## Finding the pressure that gives MgSnO2 (P4mm) a chosen minimum direct gap

The task: find the pressure at which MgSnO2 (P4mm) has a minimum direct gap of 1.635 eV, within 0.010 eV. We calculate with PBE+D3(BJ) in ABINIT. We treat the settings as a discrete list: 0, 1, 2 and 4 GPa. A run at any value outside this list is not possible.

At 1 GPa, our first run yields 1.839 eV.

That is too high, and one run does not show which way to go, so we try 2 GPa. It gives 1.759 eV.

A straight line through the last two runs reaches the target at about 3.5 GPa. The nearest available setting is 4 GPa, which gives 1.640 eV.

That value lies close enough to the target, 1.635 eV, and we stop after three runs.